Finding the thickness of a film with (10-10) faces at which AlN (wurtzite) has a given electron affinity

We want the electron affinity of AlN (wurtzite) to be 2.619 eV, within 0.009 eV. The question is which thickness of a film with (10-10) faces gives this. Calculations with r2SCAN in the unnamed plane-wave code answer it. A calculation is possible at 8.1, 10.8, 13.5 and 16.2 Å, but at no other setting.

The first setting is 13.5 Å. The value there is 2.564 eV. The value falls short of the target. A second point is needed to see the trend. At 16.2 Å we get 2.532 eV. Wrong direction. Next is 10.8 Å, on the other side, which gives 2.623 eV. With 2.623 eV, the run at 10.8 Å meets the target. The search is over after three runs.